Which of 12 crystals of space group R-3 attains a band gap of 3.2 eV, within a tolerance of 0.2 eV? Candidates are calculated in turn, at the HSE06 level in VASP 6.6.1. The calculations start from structures that had been relaxed with r2SCAN.

The mean atomic mass is already known for every candidate and is listed in the following table.

| candidate | mean atomic mass (u) |
|---|---|
| AlRuBi2O6 | 64 |
| AgPO3 | 37 |
| LiNbO3 | 30 |
| VCrF6 | 27 |
| Te | 128 |
| Y3ScO6 | 41 |
| Mn3WO6 | 44 |
| ZnSiCl6 | 38 |
| W3SeO12 | 51 |
| LuScB2S6 | 43 |
| Al3GaO6 | 25 |
| LiTaO3 | 47 |

The choice is guided by earlier results for crystals of space group R-3, in which the band gap is mostly smaller where the mean atomic mass is higher.

1. First in line is LiTaO3, with a calculated band gap of 6.0 eV.
2. Being too high, the result points towards a higher mean atomic mass. The choice falls on AlRuBi2O6 (64 u), which gives 0.0 eV.
3. A straight line through the last two results puts the target at a mean atomic mass of about 55 u. Of the remaining candidates, W3SeO12 comes nearest (51 u), and it gives 3.2 eV.

The target of 3.2 eV is matched to within the tolerance, and the search among the crystals stops here.